# Share of Ag replaced by Cu required for a specified volume per atom in CdAg2I4 (I-42m)

For CdAg2I4 (I-42m), the share of Ag replaced by Cu is varied until the volume per atom equals 37.24 Å³ within 0.30 Å³. Each run is an r2SCAN calculation in VASP 6.6.1. Calculations can be carried out for 0, 25, 50, 75 and 100 % only, and at no other setting.

The first run, at 50 %, gives 35.74 Å³. With the value too low and no direction yet known, the next setting is 0 %. Result: 38.50 Å³. A straight line through the last two runs reaches the target at about 23 %. The nearest available setting is 25 %, which gives 37.09 Å³. This satisfies the tolerance, so no further runs are needed. Total: three runs.